I am looking for a crystal among 11 crystals of space group P-6m2 whose transverse speed of sound is 4.19 km/s, within 0.09 km/s. Each candidate is calculated in turn with PET-MAD-S 1.6 in UPET 0.3.1. Earlier calculations provide the volume per atom for all candidates, listed here.

| candidate | volume per atom (Å³) |
|---|---|
| Mo2AsP | 15.26 |
| Zr4AlSiN2 | 16.01 |
| Lu4AsPSe3 | 25.67 |
| Ba2Li2CS | 21.83 |
| AlRuWC | 12.21 |
| K4PCl | 31.29 |
| SrCdSi | 26.82 |
| Ti7NbS8 | 15.02 |
| Cr2CO | 8.36 |
| La2VMoN4 | 12.47 |
| SrMgSi | 27.94 |

The choice is guided by earlier results for crystals of space group P-6m2. In these, crystals with a larger volume per atom mostly have a lower transverse speed of sound. I start with Cr2CO, which gives 5.14 km/s. Above target. The next choice is Ti7NbS8, with a larger volume per atom of 15.02 Å³, giving 4.13 km/s. With this, the crystal that meets the target of 4.19 km/s is found, and the search ends.